For CaMg2Sb2 (P-3m1), the pressure giving a maximum zone-centre phonon frequency without LO shift of 252 cm⁻¹, within 2 cm⁻¹, was sought. The runs used PET-OMAD-S in UPET. Runs were available for 0, 2, 4, 6 and 8 GPa, and only for these.

At 0 GPa, the starting point, the result was 240 cm⁻¹. With the first run at the end of the range and its value too low, only one direction was left to search. The run at 4 GPa followed and returned 266 cm⁻¹.

A straight line through the last two runs reached the target at about 1.8 GPa. The nearest available setting was 2 GPa, which gave 253 cm⁻¹. This lay close enough to 252 cm⁻¹, and the search was ended after three runs.

The table below lists each run described above, in chronological order.

| pressure (GPa) | max. phonon at Γ, no LO shift (cm⁻¹) |
|---|---|
| 0 | 240 |
| 4 | 266 |
| 2 | 253 |